The task is to determine the share of Pb replaced by Sn that brings the Debye temperature of La4Pb3 (I-43d) to 190.29 K, allowing a deviation of 1.00 K. Each run is a MACE-MPA-0 calculation in MACE. Consider only 16.7, 66.7, 83.3 and 100 %, since runs at any other setting are not possible here.

The first run, at 66.7 %, gives 185.69 K. The value is below the target, and a single point gives no direction. We therefore try 16.7 %, which gives 170.40 K.

The line through the two most recent results meets the target at roughly 82 %. Rounded to an available setting, this is 83.3 %, giving 190.31 K. This lies within the tolerance, and the search ends.